For ThPt3 (P6_3/mmc), the share of Pt replaced by Al is sought at which the Poisson's ratio equals 0.3382 within 0.0010. All runs use MACE-MPA-0 in MACE 0.3.16. Runs exist for 0, 66.7, 83.3 and 100 % only.

Starting at 0 % yields 0.3589. Too high a value at the very first setting, which lies at one end of the range, leaves settings on one side only. Of these, 66.7 % is tried next and gives 0.3377. The search is complete after two runs, since the result lies within the tolerance.